Here we search among 10 crystals that contain gallium for an effective electron mass of 0.387 mₑ. A result within 0.010 mₑ counts as a match. We calculate the candidates one after another with BLYP in SIESTA 5.4.2. Before these calculations, the crystal structures had been relaxed with PBEsol. The table below lists the minimum direct gap of each candidate, known from earlier calculations.

```json
[
  {"candidate": "MgScGaO4", "structure": "R3m", "minimum direct gap (eV)": 3.408},
  {"candidate": "AlGa3In2N6", "structure": "Cm", "minimum direct gap (eV)": 0.864},
  {"candidate": "NaGaSe2", "structure": "I4/mcm", "minimum direct gap (eV)": 1.659},
  {"candidate": "GaAlP2", "structure": "P-4m2", "minimum direct gap (eV)": 1.876},
  {"candidate": "GaAlN2", "structure": "P-4m2", "minimum direct gap (eV)": 3.151},
  {"candidate": "GaAlAs2", "structure": "P-4m2", "minimum direct gap (eV)": 1.088},
  {"candidate": "Ga3InAs2P2", "structure": "Pmm2", "minimum direct gap (eV)": 0.664},
  {"candidate": "Al2GaInO6", "structure": "P-6m2", "minimum direct gap (eV)": 2.176},
  {"candidate": "GaInBi2O6", "structure": "P-6m2", "minimum direct gap (eV)": 2.014},
  {"candidate": "Y2GaInO6", "structure": "P-6m2", "minimum direct gap (eV)": 2.686}
]
```

When we choose among the candidates, a pattern from earlier results helps. In crystals that contain gallium, those with a larger minimum direct gap mostly also have a larger effective electron mass. We start with Al2GaInO6, whose effective electron mass comes out as 0.285 mₑ. Since the value is too low, a crystal with a larger minimum direct gap is chosen next. This is Y2GaInO6, with 2.686 eV, and it gives 0.392 mₑ. Because this result is within the tolerance, this crystal is the one we were looking for.